Which shear strain between [0001] and [11-20] gives Y2O3 (P-3m1) the wanted minimum direct gap

At which shear strain between [0001] and [11-20] does the minimum direct gap of Y2O3 (P-3m1) reach 5.251 eV, within 0.006 eV? We answer this with r2SCAN+D3(BJ) calculations in the unnamed code. Calculations can be done at 0, +1.8, +3.6 and +5.4 % only, which sets the resolution of the answer.

A first run at 0 % yields 5.266 eV.

Run one was made at the edge of the available settings. Its value was too high, which leaves settings on one side only. Setting +3.6 % comes next and gives 5.205 eV.

Since the target falls between the values at 0 % and +3.6 %, the next run is at +1.8 %. The result is 5.250 eV.

The result is close enough to 5.251 eV, and no further runs are needed.

The runs suggest that exactly 5.251 eV corresponds to about +1.69 %.